At which thickness of a film with (11-20) faces does the density of states near the Fermi level of ZrHfN2 (P-6m2) reach 0.545 states/eV per atom, within 0.007 states/eV per atom? Calculations with PBEsol in VASP 6.6.1 answer this. Runs can only be done at 4.7, 6.3, 7.9 and 9.4 Å. Nothing in between is available.

At 4.7 Å, the first calculation yields 0.649 states/eV per atom. With the first run at an extreme setting giving too high a value, there was only one way to go, and 6.3 Å was run next, giving 0.581 states/eV per atom. The last step went the right way but not far enough, so the next run is at 7.9 Å. It gives 0.542 states/eV per atom. The target of 0.545 states/eV per atom is met within the tolerance, and the search finishes after three runs.